Which of 10 crystals of space group Pmm2 has an effective electron mass of 0.332 mₑ, within 0.010 mₑ? The effective electron mass is calculated with PBE in SIESTA 5.4.2, one candidate at a time. Earlier calculations provide the band gap of all candidates. They are listed here.

| candidate | band gap (eV) |
|---|---|
| BaZrHfPbO6 | 3.40 |
| CsScSO | 1.30 |
| SrCaHf2O6 | 3.64 |
| CsYSO | 1.46 |
| ZrHf2SnO8 | 2.33 |
| Y2Sc3In3N8 | 1.01 |
| SrCaSn2O6 | 0.82 |
| BaZr2GeO6 | 3.15 |
| BaZrSnPbO6 | 2.55 |
| CsRbNa4B2O6 | 3.09 |

The choice among crystals of space group Pmm2 is guided by earlier results. Within crystals of space group Pmm2, a larger band gap mostly comes with a larger effective electron mass.

The search starts with CsScSO, which gives 0.514 mₑ. Too high, so the search moves to a smaller band gap. SrCaSn2O6, with 0.82 eV, gives 0.179 mₑ. A linear estimate from the last two results gives a band gap of about 1.04 eV. Of the remaining candidates, Y2Sc3In3N8 (1.01 eV) is closest. It yields 0.263 mₑ. Expected range for the band gap: 1.01 eV to 1.30 eV, from the results so far and the search rule. Target: 0.332 mₑ. No untried candidate falls inside this range. Nearest computed value: 0.263 mₑ, for Y2Sc3In3N8.